We look for the biaxial strain in the (001) plane that brings the volume per atom of LiAg3O2 (Ibam) to 14.033 Å³, to within 0.020 Å³, with PET-OMAD-S calculations run in UPET. Calculations are limited to the settings 0, +0.75, +1.5 and +2.25 %.

At 0 %, the first result is 13.626 Å³. The current result is too low. Because stretching a crystal usually gives it more volume, the step goes to +1.5 %. It gives 13.900 Å³.

A straight line through the last two runs reaches the target near +2.23 %. The nearest available setting is +2.25 %, which gives 14.045 Å³. That meets the target 14.033 Å³ within the tolerance. Search complete after three runs.